Selecting from crystals that contain magnesium for a required formation energy

Among 12 crystals that contain magnesium, we search for one whose formation energy is -0.607 eV/atom within 0.080 eV/atom. The candidates are calculated one by one with PBEsol, using VASP. For each candidate, the mean nearest-neighbour distance from earlier calculations is listed here.

```
candidate,structure,mean nearest-neighbour distance (Å)
K2MgO2,Immm,2.264
CaMgInAgSe4,I-4,2.609
MgZnO2,I-42d,1.971
Mg3ZnC4N8,C2,1.428
Mg4SiSnO8,F-43m,1.873
Y2MgS4,spinel,2.547
MgHgAsBr,P3m1,2.565
Mg3Sb,Cu3Au type,3.161
Mg3Zn,Cu3Au type,3.033
MgCdCo2O4,R3m,1.961
Mg2AuSn,F-43m,2.980
Mg2ZnCdTe4,Cm,2.713
```

In crystals that contain magnesium, as earlier results show, the formation energy is mostly higher when the mean nearest-neighbour distance is larger. This served as our guide in the search.

The first candidate is Mg2AuSn, and its formation energy comes out as -0.163 eV/atom. Too high, so we move to a smaller mean nearest-neighbour distance. The candidate Mg2ZnCdTe4 has 2.713 Å and gives -0.590 eV/atom. This crystal therefore meets the requirement, which completes the search after two runs.